Here the target is a lattice parameter b of 8.86 Å for In2Ge2O7 (C2/m), within 0.03 Å, and the quantity we vary is the pressure. Calculations are done with PBEsol in VASP. Keep in mind that calculations are available only at 0, 5, 10 and 15 GPa, so the answer has to be one of these settings.

At 10 GPa, the first calculation yields 8.48 Å. So far the result is too low. Recall that pressure usually shortens the lattice parameters. Following that, we try 0 GPa next and obtain 8.87 Å. The result lies within the tolerance, and we are done. If we interpolate between the runs, we expect precisely 8.86 Å at about 0.26 GPa.